This entry documents a search among 12 crystals of space group I-42d for a minimum direct gap of 2.114 eV (tolerance 0.070 eV), evaluating candidates individually with HSEsol in VASP 6.6.1. Before the present calculations, each structure was relaxed with r2SCAN.

The candidates and their known mean atomic mass are as follows.

```
candidate,mean atomic mass (u)
ZnSnP2,62
GaAlP2,40
Ga2GeS,61
GaCuS2,49
InAgSe2,95
SiPbAs2,96
GePbP2,85
MgSiAs2,51
ZnSnAs2,83
ZnSnSb2,107
InCuSe2,84
Hf2InPt2Sb,164
```

The choice of candidate is guided by earlier results for crystals of space group I-42d: where the mean atomic mass is higher, the minimum direct gap is mostly smaller.

For ZnSnP2, the first crystal calculated, the minimum direct gap is 1.627 eV.

Since the result is below target, GaAlP2 is chosen for its lower mean atomic mass of 40 u. It gives 2.186 eV.

The straight line through the two most recent results reaches the target at a mean atomic mass of about 43 u. GaCuS2, whose mean atomic mass of 49 u is nearest, yields 2.092 eV.

This crystal is the one that was sought, and the search ends here.